Which of 11 crystals of space group Pmmm has a maximum zone-centre phonon frequency without LO shift of 687 cm⁻¹, within 20 cm⁻¹? We calculate the maximum zone-centre phonon frequency without LO shift for one candidate at a time, with PBEsol in GPAW. Earlier calculations give the mean nearest-neighbour distance of each candidate. The table lists them.

<table>
<tr><th>candidate</th><th>mean nearest-neighbour distance (Å)</th></tr>
<tr><td>LiYAgP2</td><td>2.50</td></tr>
<tr><td>LiAlS2</td><td>2.37</td></tr>
<tr><td>TaNbW2</td><td>2.77</td></tr>
<tr><td>Ti2SiGe</td><td>2.62</td></tr>
<tr><td>TaW2Mo</td><td>2.74</td></tr>
<tr><td>TaCoRhRu</td><td>2.66</td></tr>
<tr><td>Ta3MoC4</td><td>2.20</td></tr>
<tr><td>LiInS2</td><td>2.53</td></tr>
<tr><td>TiVC2</td><td>2.09</td></tr>
<tr><td>CdPb3Te3Se</td><td>3.05</td></tr>
<tr><td>Ti2HgSn</td><td>2.93</td></tr>
</table>

Among crystals of space group Pmmm, a larger mean nearest-neighbour distance mostly goes with a lower maximum zone-centre phonon frequency without LO shift, according to earlier results. The search uses this to pick the next candidate. We start with TaNbW2. The result is 255 cm⁻¹. Too low. TiVC2 has a smaller mean nearest-neighbour distance, namely 2.09 Å, so it comes next. It gives 676 cm⁻¹. This is the crystal the search was looking for.